# Pressure as a means of setting the density of Ta (bcc)

Using the unnamed code and PBE, a series of runs was performed on Ta (bcc) to locate the pressure at which its density equals 18.58 g/cm³ within 0.20 g/cm³. The available settings are limited to -2, -1, 0, 4.2, 9, 18, 30, 45 and 60 GPa.

Starting at 60 GPa, the calculation returns 20.26 g/cm³. The result up to this point is too high. Given that pressure raises the density, the setting 45 GPa is taken next, and it gives 19.45 g/cm³. From a linear estimate based on the last two runs, about 28.9 GPa is expected to give the target. The calculation is therefore run at 30 GPa and returns 18.56 g/cm³. As this lies within the tolerance around the target value, 18.58 g/cm³, the search stops here after three runs.